Search over 10 crystals of space group I4/mmm that contain copper for a Fermi velocity of 4.3 ×10⁵ m/s within 0.3 ×10⁵ m/s. Method: LDA in VASP, one candidate per run.

Known mean nearest-neighbour distances of the candidates, from earlier calculations:

```
candidate  mean nearest-neighbour distance (Å)
AlCuPd2                                 2.5901
CuPd3                                   2.6570
Ta2CuRu                                 2.7291
AlCuPt2                                 2.6156
Cu                                      2.4305
CuAu2                                   2.6469
CuPt3                                   2.7031
CuRh2                                   2.5974
Cu3Pd                                   2.5463
Zr2Cu                                   2.7927
```

Earlier results for crystals of space group I4/mmm that contain copper show that those with a larger mean nearest-neighbour distance mostly have a lower Fermi velocity. This guides the choice.

First: AlCuPt2, giving 9.7 ×10⁵ m/s. The result is too high. Zr2Cu, with the larger mean nearest-neighbour distance of 2.7927 Å, follows and gives 4.2 ×10⁵ m/s. This crystal is therefore the answer, found after two runs.